# Finding the strain along [0001] under uniaxial stress at which ZnTe (P6_3mc) reaches a target mean nearest-neighbour distance

At which strain along [0001] under uniaxial stress does the mean nearest-neighbour distance of ZnTe (P6_3mc) reach 2.6313 Å, within 0.0006 Å? We answer this with Stillinger-Weber calculations in LAMMPS. The available settings are -1, -0.5, 0, +0.5 and +1 %. Runs at any other setting are not possible.

Our first calculation is at 0 %. It yields 2.6415 Å.

With the value too high, and knowing that stretching a crystal usually moves its atoms apart, we choose -0.5 %. This run gives 2.6363 Å.

A linear estimate puts the target at about -0.98 %. We choose the nearest setting, -1 %. The run gives 2.6309 Å.

It is within the tolerance. So three runs were enough to reach the target.